**Selecting one of the crystals that contain chlorine by its minimum direct gap**

I looked for a crystal among 11 crystals that contain chlorine with a minimum direct gap of 5.0 eV, within 0.1 eV, calculating the minimum direct gap for one candidate at a time with PBE+D3(BJ) in Quantum ESPRESSO. The following table lists the mean atomic mass of each candidate, which was known before the search.

| candidate | structure | mean atomic mass (u) |
|---|---|---|
| MgCdCl4 | C2/m | 46.4 |
| MgCdCl4 | P2/m | 46.4 |
| MgCl2 | P-4m2 | 31.7 |
| CuAuICl | Pmm2 | 105.7 |
| La2I3Cl3 | Amm2 | 95.6 |
| SiPbCl6 | P312 | 56.0 |
| LiBiCl4 | C2/m | 59.6 |
| NaSbBr2Cl2 | Pm | 62.6 |
| Ga4N3Cl3 | Cm | 42.7 |
| ZnPbNCl | P3m1 | 80.5 |
| ZnCd2Cl6 | C2/m | 55.9 |

For crystals that contain chlorine, earlier calculations show that the minimum direct gap mostly falls as the mean atomic mass rises: a higher mean atomic mass usually comes with a smaller minimum direct gap. This guided my choice. The minimum direct gap of MgCdCl4 (C2/m), the first candidate, is 4.1 eV. To raise the result, I turned to MgCl2, which has a lower mean atomic mass of 31.7 u. Its result is 5.0 eV. The search therefore ends here, with this crystal as the one sought.